To find the strain along [111] under uniaxial stress giving InFeCo2 (Heusler) a Fermi velocity of 5.588 ×10⁵ m/s (tolerance 0.009 ×10⁵ m/s), a series of PBEsol calculations was carried out in VASP 6.6.1. Runs can be carried out at -2, -1, 0, +1 and +2 %, and nowhere in between.

At -1 %, the first calculation gives 5.665 ×10⁵ m/s. As the result is too high and the direction is not yet known, a further run is made at +1 %. This gives 5.587 ×10⁵ m/s.

The result is within the tolerance, and no further runs are needed. An interpolation between the runs puts the point of exactly 5.588 ×10⁵ m/s at roughly +0.97 %.